Goal: a density of 4.818 g/cm³ ± 0.008 g/cm³ for CaZn2CdO4 (Amm2), by varying the biaxial strain in the (010) plane. Calculations: PBEsol, VASP 6.6.1. The available settings are -1.5, 0, +1.5 and +3 %, and no others.

Start at 0 %, which gives 4.874 g/cm³.

So far the value is too high, and stretching a crystal usually lowers its density. This points to +3 %, giving 4.772 g/cm³.

A linear estimate puts the target at about +1.6 %, so +1.5 % is next and gives 4.821 g/cm³.

This lies within the tolerance. Done after three runs.

The table lists every run above in order of execution.

| strain (%) | density (g/cm³) |
|---|---|
| 0 | 4.874 |
| 3 | 4.772 |
| 1.5 | 4.821 |